At which biaxial strain in the (11-20) plane does HgTe (wurtzite) attain a mean nearest-neighbour distance of 2.805 Å, within 0.001 Å? The question was addressed by a series of Stillinger-Weber calculations in LAMMPS. The runs are restricted to the settings -1.5, -0.75, 0, +0.75 and +1.5 %.

The search was started at 0 %, where a value of 2.797 Å was obtained. Because stretching a crystal usually moves its atoms apart, a result that is too low indicates on which side the next setting lies. +1.5 % was therefore run, giving 2.805 Å. This lies within the tolerance, and the search was completed.